We search for the biaxial strain in the (001) plane that brings the volume per atom of MnGe3Se2S2 (Imm2) to 20.3 Å³. The tolerance is 0.1 Å³. All runs use MACE-MPA-0 in MACE 0.3.16. The settings available for runs are -3, -1.5, 0, +1.5 and +3 %, and no others.

The search begins with a run at 0 %, which gives 20.8 Å³. The current value is too high. The next setting follows from physics, because stretching a crystal usually gives it more volume. We choose -3 %. It yields 20.0 Å³. The last two runs, joined by a straight line, hit the target near -1.9 %. The closest available setting is -1.5 %, which gives 20.3 Å³. This is within the tolerance of the target, 20.3 Å³. The search ends here, after three runs.